The task is to find the biaxial strain in the (10-10) plane at which ScSb3Te2Se (R3m) has a mean nearest-neighbour distance of 2.929 Å, to within 0.001 Å. The calculations use PBE in the unnamed code. Our choice is restricted to -3, -2, -1 and 0 %, because these are the only settings at which a run can be done.

Our first calculation is at 0 %. It gives 2.948 Å. At this point the value is too high. Recall that stretching a crystal usually moves its atoms apart. Following this, we move to -2 %, which gives 2.929 Å. This matches the target of 2.929 Å within the tolerance, so the search stops after two runs.